This search asks at which strain along [010] under uniaxial stress Ta2O5 (Pmm2) reaches a density of 8.51 g/cm³, within 0.02 g/cm³. VASP with PBEsol supplies the values. Only the settings -1.5, 0, +1.5 and +3 % are available for a run, and the search stays within them.

Starting at 0 %, we find 8.46 g/cm³. At this point the value is too low. The next run uses -1.5 %, because stretching a crystal usually lowers its density, and it gives 8.54 g/cm³. Between -1.5 % and 0 %, which sit next to each other among the settings, the result crosses 8.51 g/cm³. Neither value lies within the tolerance, so the search ends without a match. -1.5 % gives the nearest result, 8.54 g/cm³. Interpolating linearly, the target falls at about -0.9 %.